### Selecting one of the crystals that contain copper by its density

Which of 11 crystals that contain copper has a density of 4.81 g/cm³, within 0.30 g/cm³? To answer this, I calculated the density of one candidate after another with AM05 in VASP 6.6.1. For all candidates, the mean atomic mass is known beforehand. The values are listed below.

| candidate | mean atomic mass (u) |
|---|---|
| Cu2Pt (Cmcm) | 107 |
| CuBiS2 (I-42d) | 84 |
| NiCu (Cmmm) | 61 |
| MgCuO2 (P-6m2) | 30 |
| Ga3CuP2Se2 (P-4m2) | 62 |
| AlCuRu2 (I-4m2) | 73 |
| MgCuSb (half-Heusler) | 70 |
| AlCu7 (Fm-3m) | 59 |
| AlCuPt (P3m1) | 95 |
| In4CoCu7 (P-3m1) | 80 |
| Ni2CuSb (Heusler) | 76 |

Among crystals that contain copper, a higher mean atomic mass has mostly gone with a higher density in earlier results, and I chose candidates accordingly.

The first candidate is MgCuSb, whose density comes out as 5.93 g/cm³. To bring the result down, I turned to Ga3CuP2Se2, which has a lower mean atomic mass of 62 u. Its result is 4.90 g/cm³. This crystal is therefore the one I was looking for.